# Candidates for a target Debye temperature among crystals that contain gallium

The search covers 13 crystals that contain gallium. Target: a Debye temperature of 344.96 K, tolerance 20.00 K. Each candidate is calculated separately with r2SCAN in the unnamed code.

The table below gives the mean atomic mass of every candidate, which is known beforehand.

| candidate | mean atomic mass (u) |
|---|---|
| GaAgSe2 (I-42d) | 83.9 |
| Sc3GaN4 (Pmmm) | 32.6 |
| AlGaCu2O4 (R-3m) | 36.0 |
| MgGa2Te2Se2 (C2) | 82.4 |
| GaCd3C (Pm-3m) | 83.8 |
| Ga2MoO6 (P4_2/mnm) | 36.8 |
| GaIn3Sb2As2 (Fmm2) | 100.9 |
| BaAlGa (P-6m2) | 78.0 |
| AlGa2In3Sb6 (C222) | 103.5 |
| AlGaIn2AsP3 (Cm) | 61.8 |
| AlGa3Co4 (Im-3m) | 59.0 |
| LuGaIn2O6 (P-6m2) | 57.0 |
| Ga4SbAs2P (P-42m) | 72.7 |

For crystals that contain gallium, earlier results show that those with a higher mean atomic mass mostly have a lower Debye temperature. The next candidate is chosen on this basis. Candidate 1: AlGaCu2O4. Result: 556.36 K. The last value is too high. Moving to a higher mean atomic mass, the next candidate is AlGa3Co4, with 59.0 u. It gives 497.93 K. To bring the value down, a crystal with a higher mean atomic mass is taken: MgGa2Te2Se2, at 82.4 u. Its result is 215.59 K. A straight line through the last two results places the target at a mean atomic mass of about 71.7 u. Of the remaining candidates, Ga4SbAs2P is nearest, at 72.7 u, and gives 342.22 K. This crystal meets the target of 344.96 K within tolerance. The search ends after four runs.